### Screening crystals of four elements for a target band gap

Which of 10 crystals of four elements reaches a band gap of 0.659 eV, within 0.100 eV? Candidates are calculated one after another with PBEsol in GPAW 26.7.0. The calculations used structures previously relaxed with r2SCAN.

Mean atomic mass is already known for each candidate:

```
candidate           mean atomic mass (u)
ReSnTe2S2 (Imm2)                   104.0
TaNb2AlW4 (P4/mmm)                 141.1
Mg3Be3Cd2S8 (Cmm2)                  36.3
Zr2SnPb3O9 (Amm2)                   71.1
Cd2GeSn2O8 (C2/m)                   51.0
Sr2TiPbO6 (P4/mmm)                  52.6
Na2BeSnS4 (I-4)                     37.7
HgPb2B2O6 (R-3m)                    66.6
In4BiSbP2 (Pmm2)                   106.5
GaInSbP (P3m1)                      84.3
```

Earlier results for crystals of four elements mostly pair a higher mean atomic mass with a smaller band gap. The next candidate is chosen on that basis. Candidate one, Sr2TiPbO6, yields 0.390 eV. Cd2GeSn2O8 follows, chosen for its lower mean atomic mass of 51.0 u. Result: 0.706 eV. The target is met within the tolerance, and this crystal ends the search.